So for Pt3IrSi2Ge2 (Pm), we're looking for the biaxial strain in the (001) plane where the density comes out at 12.403 g/cm³, within 0.020 g/cm³. The runs are rev-vdW-DF2, done in CP2K. We can't pick any setting we like. We can run at 0, +1, +2 and +3 %, and only there.

Let's begin at 0 %. We get 12.771 g/cm³. So far the value is too high. We know that stretching a crystal usually lowers its density. So the next setting is +1 %. It gives 12.645 g/cm³. Put a straight line through those two points. The target sits at roughly +2.9 %. We run +3 %, the nearest setting, and get 12.399 g/cm³. That is close enough to 12.403 g/cm³. The search is done after three runs.